This entry searches 12 crystals that contain cadmium for a band gap of 1.365 eV within 0.060 eV, calculating one candidate at a time by LDA in SIESTA 5.4.2. The structures used here had been relaxed beforehand with r2SCAN, not with the method of the calculations themselves. Each candidate's mean atomic mass is given below. These values are known before the search starts.

| candidate | structure | mean atomic mass (u) |
|---|---|---|
| ZnCdGe2O6 | R3 | 41.90 |
| TiCd2SnO6 | R3 | 48.74 |
| MgZn2Cd2Te5 | R3m | 101.79 |
| CdAg2Sn | Pm | 111.72 |
| CdO2 | Pa-3 | 48.14 |
| GaCd2AgO4 | I-42m | 58.30 |
| MgZnCd3Te5 | R3m | 106.49 |
| Cd6Te3SeS2 | Cm | 100.03 |
| MgCdSi2P4 | I-4 | 39.60 |
| CaCdPb | P-62m | 119.90 |
| ZrCdO3 | cubic perovskite | 50.33 |
| CdHgTeSe | R3m | 129.89 |

The choice is guided by a trend seen earlier for crystals that contain cadmium. Where the mean atomic mass is higher, the band gap is mostly smaller.

Beginning with CdO2, I get 1.186 eV.

The value falls short of the target. Next comes MgCdSi2P4, with a lower mean atomic mass of 39.60 u, and it gives 1.386 eV.

The search is complete after two runs, since this is the crystal sought.